# Mean nearest-neighbour distance of BaSnS2 (P2_1/c) versus strain along [010] under uniaxial stress: search for a target value

Target: a mean nearest-neighbour distance of 2.6972 Å for BaSnS2 (P2_1/c), within 0.0009 Å. The strain along [010] under uniaxial stress is varied, and each run is calculated with r2SCAN+rVV10 in the unnamed plane-wave code. Results can be obtained for -1, 0, +1 and +2 %, but not for intermediate or other settings.

The run at 0 % comes first and gives 2.6953 Å. The value so far is too low. Since stretching a crystal usually moves its atoms apart, the next setting is +2 %, which gives 2.7006 Å. The last two runs, joined by a straight line, point to about +0.7 %. The nearest setting, +1 %, gives 2.6996 Å. With the target of 2.6972 Å falling between the results for the neighbouring settings 0 % and +1 %, and neither within tolerance, the search ends without a match. The best available setting is 0 %, giving 2.6953 Å. The target would be reached at about +0.4 % on a straight line between the two.